The goal is to find which of 11 crystals that contain carbon has a band gap of 0.75 eV, within 0.10 eV. The band gap is calculated with HSEsol in the unnamed code, one candidate at a time. The atomic positions and cells were relaxed with PBEsol beforehand.

The following table gives the mean atomic mass of each candidate, which is already known.

<table>
<tr><th>candidate</th><th>structure</th><th>mean atomic mass (u)</th></tr>
<tr><td>Al2TeC</td><td>R3m</td><td>48.4</td></tr>
<tr><td>CaPCN</td><td>R3m</td><td>24.3</td></tr>
<tr><td>Sn3CO8</td><td>R3m</td><td>41.3</td></tr>
<tr><td>Zr4Sb4C</td><td>I4/mmm</td><td>96.0</td></tr>
<tr><td>TiTaVC3</td><td>Imm2</td><td>52.6</td></tr>
<tr><td>CaAsCN</td><td>R3m</td><td>35.3</td></tr>
<tr><td>SiC</td><td>wurtzite</td><td>20.0</td></tr>
<tr><td>CaSbCN</td><td>R3m</td><td>47.0</td></tr>
<tr><td>VIn2CS</td><td>P-6m2</td><td>64.9</td></tr>
<tr><td>TiTaSiC3</td><td>Imm2</td><td>48.8</td></tr>
<tr><td>Si2CO6</td><td>C2</td><td>18.2</td></tr>
</table>

Among crystals that contain carbon, a higher mean atomic mass mostly goes with a smaller band gap. This is known from earlier results. It helps us choose the next candidate. First, SiC is calculated. The result is 3.09 eV. This is too high. The next choice is Sn3CO8, which has a higher mean atomic mass of 41.3 u. Its result is 2.01 eV. From the last two results, a straight line points to a mean atomic mass near 66.1 u. Among those left, VIn2CS has the closest value, 64.9 u. The calculation gives 0.00 eV. The last two results define a straight line. On this line, the target lies at a mean atomic mass of about 56.1 u. The next candidate is TiTaVC3, with 52.6 u. It gives 0.00 eV. The value lies below the target. A crystal with a lower mean atomic mass is therefore next. This is CaSbCN, at 47.0 u. The result is 0.75 eV. The result lies within the tolerance. This crystal is the answer, found after five runs.